**Finding the pressure at which CaCuSO (Pmmm) reaches a target lattice parameter c**

The exercise asked at which pressure the lattice parameter c of CaCuSO (Pmmm) reached 4.25 Å, within 0.01 Å. Calculations with MACE-MPA-0 in MACE were used to answer it. Runs could be carried out only at 0, 5, 10, 15 and 20 GPa, so the search was restricted to these settings.

The first run, at 20 GPa, gave 4.14 Å.

At this stage the value was too low. It is known that pressure usually shortens the lattice parameters. The search therefore continued with 10 GPa, and the result was 4.25 Å. With the result inside the tolerance around the target of 4.25 Å, the search finished after two runs.